Search for the biaxial strain in the (001) plane that gives VAlFe2 (Heusler) a target maximum zone-centre phonon frequency without LO shift

Sought: the biaxial strain in the (001) plane at which the maximum zone-centre phonon frequency without LO shift of VAlFe2 (Heusler) reaches 392.1 cm⁻¹, within 0.5 cm⁻¹. This is answered by calculations with r2SCAN in VASP. Runs are restricted to the settings -1, -0.5, 0, +0.5 and +1 %.

First, -1 % is tried, giving 405.3 cm⁻¹. An extreme setting was used first and produced a result above the target. Only one side of the range is left to search. 0 % gave 393.8 cm⁻¹. The last change moved toward the target without reaching it. At +0.5 %, further along, 392.4 cm⁻¹ is obtained. This is close enough to the target. The search was completed in three runs.